Screening crystals of space group I4mm that contain germanium for a target product of resistivity and mean free path

We are given 11 crystals of space group I4mm that contain germanium and wish to find one whose product of resistivity and mean free path lies within 0.300 ×10⁻¹⁶ Ω m² of 22.908 ×10⁻¹⁶ Ω m². The product of resistivity and mean free path is computed for a single candidate at a time, with PBEsol in GPAW.

We begin with the volume per atom of each candidate, known from previous calculations and set out below.

```
candidate  volume per atom (Å³)
LaFeGe3                  18.352
BaAuSi2Ge                20.998
SrIrGe3                  19.945
BaAl2AuGe                21.966
SrNiGe3                  18.643
LaRhGe3                  19.440
CdRhGe3                  18.194
MgRhGe3                  18.071
LaIrGe3                  19.584
SrRhGe3                  19.813
BaIn2AuGe                25.161
```

Earlier results for crystals of space group I4mm that contain germanium show that those with a larger volume per atom mostly have a larger product of resistivity and mean free path. We use this to guide the choice.

Take SrNiGe3 first. Its calculated product of resistivity and mean free path is 15.610 ×10⁻¹⁶ Ω m². That is too low, so we turn to a crystal with a larger volume per atom: BaAl2AuGe, whose volume per atom is 21.966 Å³. It gives 23.023 ×10⁻¹⁶ Ω m². That matches the target of 22.908 ×10⁻¹⁶ Ω m², so this crystal is the one sought.